Which of 9 crystals of space group C2/m has a density of 9.665 g/cm³, within 0.200 g/cm³? The candidates are calculated one by one with SevenNet-0 in SevenNet. The table below lists the candidates together with their mean atomic masses, which are already known.

| candidate | mean atomic mass (u) |
|---|---|
| Pb6Se5O | 138 |
| LaTaO4 | 64 |
| MnFe6 | 56 |
| Na2VNiO4 | 27 |
| Pd3Sb4 | 115 |
| TaCd2N3 | 75 |
| Ge3SnO8 | 39 |
| SiGeO4 | 27 |
| Ti2Ta2NbC5 | 61 |

Within crystals of space group C2/m, earlier results show a higher density mostly accompanying a higher mean atomic mass, which guides the selection. For MnFe6, the first candidate, the calculated density is 8.271 g/cm³. The result lies below the target. Moving to a higher mean atomic mass, the next candidate is TaCd2N3, at 75 u, and it gives 9.568 g/cm³. This crystal is the one looked for, and no further candidates need to be examined.